The question is which of 13 crystals that contain calcium has a bulk modulus of 61.18 GPa, within 4.00 GPa. The bulk modulus is calculated for one candidate at a time with PET-OMat-S+D3(BJ) in UPET 0.3.1.

For each candidate, the mean nearest-neighbour distance is known from previous calculations and is shown below.

```
candidate      structure  mean nearest-neighbour distance (Å)
CsRbCa2I6         P4/mmm                                 3.30
Cs2CaZnBr6         Fm-3m                                 2.90
CaCdI4              C2/m                                 3.04
BaCa2AsP            P4mm                                 2.85
Cs5SrCaP3          I-4m2                                 3.42
Cs2Ca2BrCl5       I4/mmm                                 2.94
Ca6SbAsN2          Fm-3m                                 2.58
Ca6GeO8            Fm-3m                                 2.18
SrCaTi2O6          Fm-3m                                 2.11
Ca3BiCl3           Pm-3m                                 2.99
Ca6SeS5            P-62m                                 2.83
Cs2Ca2Br5Cl       I4/mmm                                 3.02
Sr2CaGa3Sn3H3         R3                                 2.17
```

Since earlier results for crystals that contain calcium show that a larger mean nearest-neighbour distance mostly comes with a lower bulk modulus, that relation is used to decide which candidate to try.

For the first candidate, Ca6GeO8, the calculated bulk modulus is 109.02 GPa.

Being too high, this calls for a candidate with a mean nearest-neighbour distance that is larger. Ca6SbAsN2, at 2.58 Å, gives 63.81 GPa.

That matches the target of 61.18 GPa, and the search ends after two runs.